Among 11 crystals of three elements, one with a minimum direct gap of 4.0 eV ± 0.2 eV is sought. Each candidate is calculated in turn, using HSE03 in VASP. The calculations use structures relaxed earlier with PBEsol.

For each candidate the mean atomic mass is known in advance:

```
candidate         structure  mean atomic mass (u)
Zn8Se3S5               P3m1                    58
HfTiSe4                  Pc                    90
GaAsO4               P3_121                    35
Cd2SeS                 P3m1                    84
MgZnSe2               P-6m2                    62
KHO                     R3m                    19
AlBN2                 P-4m2                    16
TiNiSi         half-Heusler                    45
SrTiO3     cubic perovskite                    37
TiCu4S4               I-42m                    48
BaBeTe2                P3m1                   100
```

Guide for the choice: in earlier results on crystals of three elements, those with a higher mean atomic mass mostly had a smaller minimum direct gap. TiNiSi is calculated first: 1.6 eV. Below target. AlBN2, whose mean atomic mass is lower at 16 u, gives 4.1 eV. This is the crystal that was sought. The search ends.